**Finding the share of B replaced by Al that gives BN (zinc blende) a chosen density**

We asked at which share of B replaced by Al the density of BN (zinc blende) reaches 3.341 g/cm³, to within 0.010 g/cm³, and answered this with PBE calculations in VASP. Only the settings 0, 25, 50, 75 and 100 % are accessible in these calculations.

We started at 75 %, which gives 3.270 g/cm³.

Because the value is too low and one run gives no direction, we made a second run at 100 %. This yields 3.195 g/cm³.

A straight line through the last two runs reaches the target at about 51 %. The nearest available setting is 50 %, which gives 3.335 g/cm³.

This value is close enough to the target of 3.341 g/cm³, and no further runs are needed.